## Screening of crystals that contain lead by formation energy

Among 10 crystals that contain lead, the one with a formation energy of -1.765 eV/atom, within 0.100 eV/atom, was sought. The formation energy was calculated for one candidate at a time with PBEsol in Quantum ESPRESSO.

Earlier calculations have provided the mean nearest-neighbour distance for each candidate. These values are given below.

| candidate | structure | mean nearest-neighbour distance (Å) |
|---|---|---|
| BaHf2PbO6 | Pmm2 | 2.18 |
| Si2Pb9C5 | Pm | 2.23 |
| Zn2Pb | P6_3/mmc | 2.85 |
| CaRuPbO4 | I4mm | 2.07 |
| Zr2HfPb3O9 | Cmmm | 2.18 |
| MgPbSe2 | P3m1 | 2.66 |
| Pb4Te3S | Pm-3m | 3.16 |
| Hf3PbB | Pm-3m | 2.47 |
| Ba2ZrNb3Pb2O12 | I4mm | 2.19 |
| BaSrPb2O6 | P4mm | 2.25 |

Among crystals that contain lead, a larger mean nearest-neighbour distance has been found in earlier results to go mostly with a higher formation energy, and the choice of candidates was guided accordingly. First, BaHf2PbO6 was calculated, yielding a formation energy of -3.026 eV/atom. This result is too low, so a candidate with a larger mean nearest-neighbour distance was taken next: Hf3PbB, with a mean nearest-neighbour distance of 2.47 Å. It gave -0.294 eV/atom. By a linear estimate from the two latest results, the target corresponds to a mean nearest-neighbour distance of about 2.31 Å. The closest remaining candidate, BaSrPb2O6 at 2.25 Å, yielded -1.730 eV/atom. The search was accordingly concluded, this crystal being the one that was looked for.